## Screening crystals of four elements for a target minimum direct gap

The aim here is to find which of 10 crystals of four elements has a minimum direct gap of 0.7 eV within 0.1 eV, calculating the minimum direct gap with r2SCAN in VASP for one candidate at a time. Before these calculations, all structures were relaxed with PBEsol.

For every candidate, the table below gives the mean atomic mass, which was known beforehand.

```
candidate    structure  mean atomic mass (u)
TaNbTl2O6       P4/mmm                  77.9
BaCaTiO4          I4mm                  41.3
Sr2ZnWO6        P2_1/c                  52.0
Cs2TiAg2Te4   P4_2/mcm                 115.5
Ge2Bi2Te4Se         Cm                 128.1
AlAgSeS             Cc                  61.5
ZrHfSi2O8         Amm2                  37.8
Zr2HfTiO8          I-4                  44.7
HfGe2SnO8          I-4                  47.5
AlGaIn3P5         Imm2                  59.6
```

For crystals of four elements, previous results indicate that the minimum direct gap is mostly smaller when the mean atomic mass is higher, and the search made use of this.

For Zr2HfTiO8, the first candidate, the calculated minimum direct gap is 4.0 eV.

Since the result lies above the target, the next candidate has a higher mean atomic mass. It is Ge2Bi2Te4Se, at 128.1 u, and it gives 0.5 eV.

A linear estimate from the two latest results places the target near a mean atomic mass of 123.3 u, so Cs2TiAg2Te4, whose mean atomic mass of 115.5 u is the closest among those remaining, is next. It gives 1.4 eV.

Taken together, the results so far and the rule guiding the search place the sought crystal at a mean atomic mass between 115.5 u and 128.1 u. None of the untried candidates falls in that interval, so the search ends here without a match. The nearest result was that of Ge2Bi2Te4Se, at 0.5 eV.